Calculations with MACE-MPA-0 in MACE are used to determine the biaxial strain in the (001) plane at which FeNiRu2 (C2/m) has a strain normal to the plane of 1.01 %, within 0.20 %. Because the runs were restricted to -2.4, -1.2, +1.2 and +2.4 %, intermediate settings are not considered here.

The first run, at -2.4 %, gives 2.17 %.
Given that a crystal that is stretched in a plane usually gets thinner across it, and that the present value is too high, the setting +1.2 % follows. Its result is -0.98 %.
Drawing a straight line through the two most recent results puts the target near -1.1 %. The closest setting that can be used, -1.2 %, yields 1.04 %.
The result is close enough to the target value of 1.01 %, so the search ends after three runs.